Problem: at which biaxial strain in its plane does the film height of Sb2SeS2 (single layer) reach 5.108 Å, within 0.020 Å? We answer this with r2SCAN calculations in VASP 6.6.1. Calculations are available only at the following settings: -1.5, 0, +1.5 and +3 %.

The first run, at 0 %, gives 5.250 Å. One run cannot show whether to increase or decrease the setting, and the value is too high. At +3 % we obtain 4.971 Å. A straight line through the last two runs reaches the target at about +1.5 %. The nearest available setting is +1.5 %, which gives 5.108 Å. This is within the tolerance, so the search ends.